Among 9 crystals that contain palladium, is there one whose maximum atomic spin moment comes to 1.92 μB, within 0.08 μB? The maximum atomic spin moment of each candidate is worked out in turn, using PW91 in SIESTA. The structures used here come from an earlier relaxation with PBE, a different method from the one used for the values.

The table that follows sets out the density of states near the Fermi level for each candidate, taken from earlier calculations.

```
candidate    structure  DOS within 0.2 eV of the Fermi level (states/eV per atom)
Ni2Pd2Pt3          R3m                                                        1.7
Fe2CoPd         P4/mmm                                                        0.6
Co5Pd3           P-6m2                                                        1.1
FeCo2Pd           P4mm                                                        0.9
Fe2Ni3Pd2Ru       Pmm2                                                        0.9
CoPdRu2         P4/mmm                                                        1.4
FeCoNiPd          Pmmm                                                        0.8
Mn2CoPd         P4/mmm                                                        0.4
CoPd             Fd-3m                                                        1.1
```

Earlier results for crystals that contain palladium show that those with a higher density of states near the Fermi level mostly have a smaller maximum atomic spin moment, which helps to guide the choice.

The first candidate is FeCoNiPd, with a maximum atomic spin moment of 2.93 μB. That is too high, so the next candidate should have a higher density of states near the Fermi level: CoPd, with 1.1 states/eV per atom. It gives 1.89 μB. This crystal is the one the search set out to find.